Finding the strain along [0001] under uniaxial stress at which FeNi3 (R-3m) reaches a target mean nearest-neighbour distance

To find the strain along [0001] under uniaxial stress that gives FeNi3 (R-3m) a mean nearest-neighbour distance of 2.448 Å (within 0.002 Å), I ran a series of PBEsol calculations in Quantum ESPRESSO 7.5. Runs can be set up at -3.6, -2.4, -1.2 and 0 %, but not at any setting other than these.

Starting at 0 %, the calculation gives 2.460 Å. Here it helps to recall that stretching a crystal usually moves its atoms apart. The value is currently too high, so the next run uses -1.2 % and gives 2.447 Å. This result is close enough to 2.448 Å, and the search ends after two runs.